At which shear strain between [010] and [001] does the mean nearest-neighbour distance of Ag3Sn (Pmmn) reach 2.9103 Å, within 0.0020 Å? This is answered by calculations with PBEsol in the unnamed plane-wave code. Within this protocol, a run can be made at each of 0, +1.5, +3 and +4.5 %, and at no setting outside this list.

The first run, at 0 %, gives 2.9196 Å.

The value obtained at the extreme setting used first is too high. This leaves only the settings on one side to be examined, beginning with +1.5 %, for which the calculation gives 2.9110 Å. The deviation from the target is now within the tolerance. The search therefore ends after two runs.